Target elastic constant C11 of ZnO (rock salt) via control of pressure

The question is at which pressure the elastic constant C11 of ZnO (rock salt) equals 281 GPa, to within 5 GPa. It is answered by PBEsol calculations carried out in Quantum ESPRESSO. Runs are available only at the following settings: 0, 3, 6 and 12 GPa.

The initial calculation at 0 GPa yields 258 GPa.
First run: boundary setting, value too low. Consequently only one direction is open. The next run, with 3 GPa, returns 282 GPa.
The result agrees with the target of 281 GPa within the tolerance. The search is complete after two runs.
An interpolated estimate for reaching exactly 281 GPa is 2.88 GPa.